Exercise: at which biaxial strain in its plane does the mean nearest-neighbour distance of Ge2SeS (single layer) reach 2.4424 Å, within 0.0006 Å? We answer this with calculations using PBEsol in VASP. Calculations are available only at -2, -1, 0, +1 and +2 %.

At 0 %, the first calculation gives 2.4393 Å. The value falls short of the target. A second point is needed to see the trend. At +1 % we get 2.4365 Å.

By a linear estimate, the target is reached at about -1.1 %. We take -1 %, the nearest setting. The run gives 2.4425 Å. The result lies within the tolerance. We are done after three runs.

All runs so far are collected in the following table, in order.

```
strain (%),mean nearest-neighbour distance (Å)
0,2.4393
1,2.4365
-1,2.4425
```